The question is which of 11 crystals of space group P4/mmm has a density of 7.51 g/cm³, within 0.40 g/cm³. The density is calculated with PET-MAD-S 1.6 in UPET 0.3.1, one candidate at a time. Below is the mean atomic mass of each candidate, known before the search.

```
candidate	mean atomic mass (u)
CsRbAu2	153
TaMo3	117
RbLiAu2	122
InHCl2	47
TiGa	59
NaLiICl	48
Sr2ZrNbO6	46
HfPbSO2	90
TaVAl6	49
HgRu2Si	108
TiMo5	88
```

Earlier results for crystals of space group P4/mmm show a trend. Those with a higher mean atomic mass mostly have a higher density. This trend guides the choice of candidates.

For HgRu2Si, the first candidate, the density is 12.27 g/cm³.

The value exceeds the target. The search moves to a lower mean atomic mass. InHCl2 has 47 u and gives 3.21 g/cm³.

The linear estimate for the mean atomic mass is about 76 u. Of the remaining crystals, TiMo5 is closest, at 88 u. The value is 9.22 g/cm³.

This is too high. So a crystal with a lower mean atomic mass is next: TaVAl6, with 49 u. It gives 5.44 g/cm³.

The last two results, joined by a straight line, suggest a mean atomic mass of about 70 u. TiGa is nearest among those left, at 59 u. It gives 6.31 g/cm³.

Result: none found. The mean atomic mass sought lies between 59 u and 88 u, judging by the search rule and the data gathered. Every candidate inside that window has already been tried. The best result belongs to TiGa, at 6.31 g/cm³.